Which of 9 crystals of space group P3m1 has a band gap of 3.9 eV, within 0.1 eV? We calculate the band gap for one candidate at a time with mBJ in VASP 6.6.1. The geometries were not relaxed in this step, but earlier with PBEsol.

The mean atomic mass needs no new calculation. The values for all candidates are these:

| candidate | mean atomic mass (u) |
|---|---|
| ZnCdTeSe | 96.09 |
| In2AsP | 83.88 |
| AlIn3N4 | 53.43 |
| ZnS | 48.72 |
| AlInP2 | 50.94 |
| Hg2SeS | 128.05 |
| ScAlN2 | 24.99 |
| LuCuPI | 99.10 |
| GaInAs2 | 83.60 |

Among crystals of space group P3m1, a higher mean atomic mass has mostly gone together with a smaller band gap in earlier results. This helps us decide which candidate to try. The first candidate is Hg2SeS, and its band gap comes out as 0.3 eV. That is too low, so next comes a crystal with a lower mean atomic mass: ZnS, whose mean atomic mass is 48.72 u. It gives 3.8 eV. Its value matches the target of 3.9 eV within the tolerance, so this is the crystal the search was meant to find.